Which of the crystals that contain mercury reaches the wanted effective hole mass

This workflow searches 12 crystals that contain mercury for one whose effective hole mass equals 0.20 mₑ to within 0.01 mₑ, calculating candidates one after another with TASK in GPAW. These calculations start from structures relaxed in a preceding step with PBEsol. Each candidate's band gap has been calculated before, and the table below summarizes these results.

| candidate | structure | band gap (eV) |
|---|---|---|
| Au2HgSiTe3S | Cm | 0.621 |
| Ag2HgSiTe3S | Cm | 1.000 |
| Cu2HgSiTe3S | Cm | 0.484 |
| MgHg2Te2S | Imm2 | 0.858 |
| ZnHgSe2 | P3m1 | 1.011 |
| CdHg2Te2S | Imm2 | 0.481 |
| Cd2HgSeS2 | Imm2 | 1.534 |
| Mg2HgTe2Se | I-4m2 | 2.007 |
| ZnHgS2 | P3m1 | 1.680 |
| Cd2HgTe2Se | I-4m2 | 1.055 |
| KLiHgTe2 | I-4m2 | 1.515 |
| Zn2HgTe2Se | I-4m2 | 1.322 |

Since, among crystals that contain mercury, the effective hole mass has mostly been larger where the band gap is larger, the workflow takes this into account when choosing the next candidate.

Beginning with Mg2HgTe2Se, the workflow obtains an effective hole mass of 0.42 mₑ.

With the last result too high, MgHg2Te2S is chosen next for its smaller band gap of 0.858 eV. Its calculation gives 0.24 mₑ.

A linear estimate based on the last two results points to a band gap of about 0.603 eV, so Au2HgSiTe3S, whose band gap of 0.621 eV is nearest among those left, is calculated next. It gives 0.19 mₑ.

This crystal satisfies the target within the tolerance, which ends the search after three runs.